Task: determine the biaxial strain in the (0001) plane for which the density of ScAl2GaO6 (R3) equals 4.627 g/cm³ to within 0.007 g/cm³, using PBEsol calculations in VASP. We may carry out runs at -2.25, -1.5, -0.75 and 0 % and at no intermediate or additional settings.

Starting at -1.5 %, the calculation gives 4.673 g/cm³. So far the result is too high, and stretching a crystal usually lowers its density. This points to 0 %, where we obtain 4.583 g/cm³. Linearly, the target would lie at about -0.73 %. The closest setting available is -0.75 %. It gives 4.628 g/cm³. That lies within the tolerance, and the search is complete after three runs.